**Adjusting biaxial strain in the (0001) plane to reach a chosen minimum optical phonon frequency in Zn3SeS2 (P3m1)**

For Zn3SeS2 (P3m1), the minimum optical phonon frequency depends on the biaxial strain in the (0001) plane. Runs with PBEsol in VASP 6.6.1 find the biaxial strain in the (0001) plane that gives 33.2 cm⁻¹, within 0.1 cm⁻¹. The available settings are 0, +1.2, +2.4 and +3.6 %. No other setting can be run.

At 0 %, the first run gives 33.0 cm⁻¹.

Run 1 was at an end of the available range. The value was too low. The search continues on the one remaining side. Setting +2.4 % gives 36.1 cm⁻¹.

Between 0 % and +2.4 % the value crosses the target. A run at +1.2 % follows and gives 33.2 cm⁻¹.

This lies within the tolerance. The search is complete after three runs.